We look for the strain along [100] under uniaxial stress that gives Sr2HfO4 (I4/mmm) a density of 6.633 g/cm³, within 0.008 g/cm³, using PET-OMAD-S calculations in UPET 0.3.1. The available runs cover -2, -1, 0, +1 and +2 % and nothing in between.

Starting from +1 %, the calculation gives 6.585 g/cm³.
It is known that stretching a crystal usually lowers its density. With the current value too low, the search moves to 0 % and obtains 6.627 g/cm³.
The value meets the target of 6.633 g/cm³ within the tolerance. The search is complete after two runs.